Question: which of 10 crystals that contain aluminium has a formation energy of −0.843 eV/atom, within 0.090 eV/atom? The formation energy is calculated with PBE in Quantum ESPRESSO 7.5, one candidate at a time. Candidates and their known mean atomic mass:

```
candidate           mean atomic mass (u)
CaZrAl2O6 (R32)                     28.1
AlI3O9 (P6_3)                       42.4
Ba2VAlSe6 (P4/mmm)                  82.6
Al3SbAs2P2 (Fmm2)                   51.8
AlGaSbAs (R3m)                      73.3
AlGaInSb3 (Cm)                      96.1
AlGa4P5 (I-4)                       46.1
AlMo4P2C (P-3m1)                    60.6
ScZn2Al2InO8 (Pm)                   33.7
AlCu4Ag (Pm)                        64.8
```

Earlier data on crystals that contain aluminium help here. Those with a higher mean atomic mass tend to have a higher formation energy. So the mean atomic mass points to the next candidate.

AlCu4Ag is calculated first. It gives −0.035 eV/atom.

The result is above the target. So the next pick is AlGa4P5, with a lower mean atomic mass of 46.1 u. It gives −0.470 eV/atom.

Draw a straight line through the last two results. The target falls at a mean atomic mass of roughly 30.1 u. Next: CaZrAl2O6, with 28.1 u. It gives −3.031 eV/atom.

The last two results define a straight line. It meets the target near a mean atomic mass of 43.5 u. Closest left: AlI3O9, at 42.4 u, giving −0.825 eV/atom.

This crystal matches the target −0.843 eV/atom. The search stops after four runs.